## Searching indium-doped crystals for a target maximum gap near the Fermi level

Which of 14 indium-doped crystals has a maximum gap near the Fermi level of 1.44 eV, within 0.10 eV? Maximum gap near the Fermi level is calculated one candidate at a time with PBEsol in the unnamed plane-wave code. Each candidate already has a calculated distance to the site's neighbours, listed below.

| candidate | crystal structure | defect | mean distance to neighbours (Å) |
|---|---|---|---|
| Sr2SnO4 | Cmce | In-doped, cell of 28 atoms | 2.13 |
| Ga2S3 | P6_1 | In-doped, cell of 30 atoms | 2.47 |
| ZnAg2SiO4 | Pc | In-doped, cell of 32 atoms | 2.07 |
| SiGeO4 | C222_1 | In-doped, cell of 24 atoms | 2.03 |
| Mg2GeO4 | spinel | In-doped, cell of 56 atoms | 2.04 |
| BeAg2SnS4 | I-4 | In-doped, cell of 32 atoms | 2.46 |
| MgZn2Te3 | Imm2 | In-doped, cell of 30 atoms | 2.90 |
| GaAlP2 | I-42d | In-doped, cell of 32 atoms | 2.50 |
| AlN | wurtzite | In-doped, cell of 48 atoms | 2.10 |
| SiGe3O8 | C2 | In-doped, cell of 24 atoms | 2.03 |
| Pb5TeSeS3 | R3m | In-doped, cell of 40 atoms | 2.75 |
| Cu2SiS3 | Cc | In-doped, cell of 36 atoms | 2.45 |
| NiSnF6 | R-3 | In-doped, cell of 32 atoms | 2.08 |
| Zn2Cd2SeS3 | R3m | In-doped, cell of 32 atoms | 2.54 |

Earlier results for indium-doped crystals show that those with a larger distance to the site's neighbours mostly have a smaller maximum gap near the Fermi level. This guides the choice.

1. Start with In-doped Pb5TeSeS3. Its maximum gap near the Fermi level is 0.23 eV.
2. That is too low, so the next candidate has a smaller distance to the site's neighbours: In-doped Ga2S3, with 2.47 Å. It gives 1.62 eV.
3. The last two results, joined by a straight line, reach the target at a distance to the site's neighbours of approximately 2.51 Å. The next candidate is therefore In-doped GaAlP2 (2.50 Å), giving 1.43 eV.

1.43 eV for In-doped GaAlP2 meets the target of 1.44 eV, after three runs.